I looked for one of 16 crystals that contain manganese with a formation energy of -2.2173 eV/atom within 0.0900 eV/atom, calculating the candidates one by one with PBEsol in VASP. Earlier calculations already give us the mean nearest-neighbour distance for every candidate, listed here:

| candidate | mean nearest-neighbour distance (Å) |
|---|---|
| LiMg2Mn3O8 (R3m) | 1.9198 |
| VMn3Al2B4 (Cm) | 1.9966 |
| BaMn2Sn2 (I4/mmm) | 2.8633 |
| Sr2MnCoO6 (P4/mmm) | 2.0342 |
| MnCu3 (Cmmm) | 2.5503 |
| MnAg3 (Cu3Au type) | 2.8469 |
| Mn2GaNi4Pb (R-3m) | 2.4415 |
| MnHgSeS (P3m1) | 2.4451 |
| MnNi2Sn (Heusler) | 2.5819 |
| SrMnAuAs2 (I-4m2) | 2.7243 |
| Mn2CuBiSe4 (Cm) | 2.4542 |
| Mn5FeSn2 (Amm2) | 2.4819 |
| MnInF4 (P-43m) | 1.9786 |
| Mn2NiO3 (P-3m1) | 2.1178 |
| MnNi2P (Heusler) | 2.4268 |
| MnCo6 (P-3m1) | 2.4091 |

Within crystals that contain manganese, earlier results point to a higher formation energy for those with a larger mean nearest-neighbour distance in most cases, so I used that as a guide.

For Mn2NiO3, the first candidate, the formation energy came out as -0.9992 eV/atom. Being above the target, this pointed towards a smaller mean nearest-neighbour distance, so I took LiMg2Mn3O8 next, with a mean nearest-neighbour distance of 1.9198 Å, and got -2.1665 eV/atom. This crystal fits the target, so no further candidates needed checking.